In this example we ask at which biaxial strain in the (001) plane the band gap of Al2SbAs (P-4m2) reaches 0.645 eV, within 0.001 eV. We answer the question with calculations using PBEsol in Quantum ESPRESSO. The calculations can be carried out only at the following settings: -2, -1, 0, +1 and +2 %.

The first run, at 0 %, gives 0.640 eV. This is too low. Since a single run does not tell us in which direction to go, we make a second run at −1 %, which gives 0.643 eV. If we draw a straight line through the last two runs, it meets the target at roughly −1.7 %. We therefore take the nearest available setting, −2 %, and obtain 0.645 eV. Since this value is close enough to the target of 0.645 eV, the search is complete. It took three runs.